Calculations with LDA in SIESTA 5.4.2 search 12 crystals that contain magnesium for a formation energy of -3.70 eV/atom, within 0.10 eV/atom. One candidate is calculated at a time. The mean atomic mass is already available for each candidate. It is shown in the table.

| candidate | structure | mean atomic mass (u) |
|---|---|---|
| Mg3Te2Se | P3m1 | 68 |
| RbMgF3 | cubic perovskite | 33 |
| Mg4As2S | P3m1 | 40 |
| KMgF3 | cubic perovskite | 24 |
| MgSiSbAs | I2_12_12_1 | 62 |
| Mg8SiGe3 | Pm-3m | 37 |
| Mg3ZnO4 | C2/c | 25 |
| Mg2Cd4SeS5 | P3m1 | 61 |
| K2Mg5Sn3 | I4/mmm | 56 |
| MgZn2CuO4 | P3m1 | 35 |
| MgCdS2 | P3m1 | 50 |
| Mg2HgAsP | P3m1 | 71 |

In crystals that contain magnesium, the mean atomic mass and the formation energy mostly rise together, as earlier results show. Those with a higher mean atomic mass thus tend to have a higher formation energy. This guided the search.

Mg2Cd4SeS5 is calculated first. Its formation energy comes out as -0.95 eV/atom. The result is too high. The next crystal, Mg3ZnO4, has a lower mean atomic mass of 25 u. It yields -2.81 eV/atom. This exceeds the target. KMgF3 is chosen next, since its mean atomic mass of 24 u is lower. The result is -3.78 eV/atom. The crystal meets the condition. The search took three runs.